For Cu3Se2 (P-42_1m), the density of states near the Fermi level should be 0.792 states/eV per atom, within 0.004 states/eV per atom. Which biaxial strain in the (001) plane gives this? SCAN calculations in VASP are used to find out. Before these calculations, the structures were relaxed with r2SCAN. We can run the calculation at -3.6, -2.4, -1.2 and 0 % only.

First run: 0 %. Result: 0.837 states/eV per atom. The first run sat at an end of the range. Its value was too high. So only the settings on one side are left. We try -1.2 % next and get 0.823 states/eV per atom. A straight line through the last two runs reaches the target at about -3.9 %. The nearest available setting is -3.6 %. It gives 0.753 states/eV per atom. A linear estimate from the last two runs gives about -2.3 %. The closest setting we can use is -2.4 %. The result is 0.792 states/eV per atom. This is within the tolerance of the target value. We stop here after four runs.

The table below lists all runs in the order in which they were made.

```
strain (%)  DOS within 0.2 eV of the Fermi level (states/eV per atom)
0                                                               0.837
-1.2                                                            0.823
-3.6                                                            0.753
-2.4                                                            0.792
```